There are 12 sheets that contain tungsten to choose from, and the one wanted has an ionisation energy of 5.66 eV, to within 0.04 eV. Its ionisation energy is found by calculations with LDA in SIESTA, done for one candidate after another. The mean nearest-neighbour distance of each candidate is already known from earlier calculations and is listed in the table below.

```
candidate	form	mean nearest-neighbour distance (Å)
W2MoTe6	single layer	2.72
WTe2	2 layers	2.72
Cu2WS4	single layer	2.24
WSe2	2 layers	2.54
WTeSe	2 layers	2.60
WMoSe2S2	single layer	2.43
WS2	4 layers	2.39
W2Se3S	2 layers	2.46
WMoS4	2 layers	2.39
TaWS4	single layer	2.41
W2TeS3	2 layers	2.44
WMoSe4	3 layers	2.53
```

For sheets that contain tungsten, previous calculations suggest that a larger mean nearest-neighbour distance usually goes together with a smaller value of the ionisation energy. The search made use of this trend. The first calculation is for WMoSe2S2 and gives 5.75 eV. The result lies above the target, so W2Se3S is tried next, as its mean nearest-neighbour distance is larger (2.46 Å). It gives 5.65 eV. Since this lies within the tolerance, this crystal is the one being searched for.